This search goes through 8 crystals that contain beryllium until one reaches a band gap of 2.08 eV within 0.30 eV. Calculations use PBEsol in Quantum ESPRESSO, one candidate at a time. Structures come from an earlier relaxation with PBE. For all candidates, the mean atomic mass is known in advance:

\begin{tabular}{lr}
\hline
candidate & mean atomic mass (u) \\
\hline
BeCd2HgTe4 (Pm) & 118.10 \\
BeO (wurtzite) & 12.51 \\
BeF2 (P6\_222) & 15.67 \\
Zn2BeTeS2 (Imm2) & 55.25 \\
BeF2 (P3\_121) & 15.67 \\
BeAu4O6 (R-3m) & 81.17 \\
Be3CdO4 (Amm2) & 25.43 \\
BeCdTeSe (P3m1) & 82.00 \\
\hline
\end{tabular}

Earlier results for crystals that contain beryllium show that those with a higher mean atomic mass mostly have a smaller band gap. This guides the choice of the next candidate.

For BeO, the first candidate, the calculated band gap is 7.33 eV. Since the value is too high, we choose BeAu4O6, whose mean atomic mass is higher at 81.17 u. The result is 0.36 eV. A straight line through the two latest results suggests a mean atomic mass of about 64.23 u. The next run is for Zn2BeTeS2, at 55.25 u, and gives 1.19 eV. From a linear estimate, the target lies at a mean atomic mass of about 27.46 u. Among the candidates left, Be3CdO4 is closest with 25.43 u, giving 2.19 eV. This is the crystal the search was looking for.